Screening crystals that contain calcium for a target density

Among 9 crystals that contain calcium, one with a density of 5.86 g/cm³ within 0.08 g/cm³ is sought. AM05 calculations in Quantum ESPRESSO, one candidate at a time. Mean atomic mass, already known, for each candidate:

| candidate | mean atomic mass (u) |
|---|---|
| CaS (rock salt) | 36.07 |
| CaSiO3 (cubic perovskite) | 23.23 |
| CaB6 (Pm-3m) | 14.99 |
| BaCaLi2As2 (P-3m1) | 56.86 |
| CaCN2 (R-3m) | 20.03 |
| BaCaLi2Sb2 (P-3m1) | 72.47 |
| Ca3SiO (Pm-3m) | 32.86 |
| BaCaLi2Bi2 (P-3m1) | 101.54 |
| Ca2AsI (P3m1) | 70.49 |

The search is guided by earlier results for crystals that contain calcium: where the mean atomic mass is higher, the density is mostly higher as well.

BaCaLi2As2 first. Its density comes out as 4.08 g/cm³.

Since the result falls short, the next pick has a higher mean atomic mass: BaCaLi2Bi2 at 101.54 u, yielding 5.85 g/cm³.

This crystal is the one looked for, and the search ends here.